Target: a bulk modulus of 241.66 GPa within 9.00 GPa, among 13 crystals that contain molybdenum. Each candidate was calculated individually with PET-OMat-S using UPET 0.3.1.

The volume per atom of each candidate, taken from earlier calculations, is listed below.

| candidate | volume per atom (Å³) |
|---|---|
| Zr2WMo3N6 (P3m1) | 10.8 |
| AlPtMo6 (Pm-3) | 15.5 |
| Nb2Cr3Mo (R-3m) | 14.9 |
| NiPtMo (Imm2) | 13.9 |
| Ag6MoSiO8 (R3) | 15.9 |
| Ta2CrMoP4 (Pm) | 15.0 |
| Ti3Al2Mo3 (R32) | 15.8 |
| HfTiMo2Si4 (Pm) | 15.1 |
| BeMoO4 (F-43m) | 20.0 |
| ZrHfMoN3 (P3m1) | 11.3 |
| VCrMo4N6 (P3m1) | 9.6 |
| Al10CuMo (R-3) | 15.7 |
| WMoSi2Ge2 (P4mm) | 14.5 |

Among crystals that contain molybdenum, a larger volume per atom has mostly gone with a lower bulk modulus in earlier results, and the selection was made accordingly.

Starting with HfTiMo2Si4, the bulk modulus comes out as 171.09 GPa.

To raise the result, a candidate with a smaller volume per atom was selected: NiPtMo, with 13.9 Å³. It gives 244.16 GPa.

The result matches the target of 241.66 GPa within the tolerance, so this is the crystal sought.